At what biaxial strain in the (001) plane does the strain normal to the plane of Cs3CoBr5 (I4/mcm) come to 2.03 %, within 0.20 %? To find out, calculations were run with PBE in Quantum ESPRESSO. Calculations are available only at the settings -2, -1, +1 and +2 %.

Starting at -1 %, the calculation produces 0.97 %.

At this stage the value was too low. It is known that a crystal that is stretched in a plane usually gets thinner across it. The search therefore turned to -2 %, and the result was 1.94 %.

This meets the target of 2.03 % within the tolerance, and the search concludes after two runs.